Setting the volume per atom of SrTiO3 (cubic perovskite) by varying the biaxial strain in the (001) plane

Calculations with WC in GPAW are used to find a biaxial strain in the (001) plane for SrTiO3 (cubic perovskite). At that setting, the volume per atom should equal 11.1 Å³ within 0.1 Å³. Calculations are available only at the following settings: -4.5, -3, -1.5 and 0 %.

At 0 %, the starting point, the value is 11.9 Å³. So far the result is too high. It is known that stretching a crystal usually gives it more volume. The search therefore moves to -3 %. The value there is 11.4 Å³.

A straight line through the last two runs reaches the target at about -4.8 %. The nearest available setting is -4.5 %. It gives 11.1 Å³. The target of 11.1 Å³ is thus met. The search required three runs.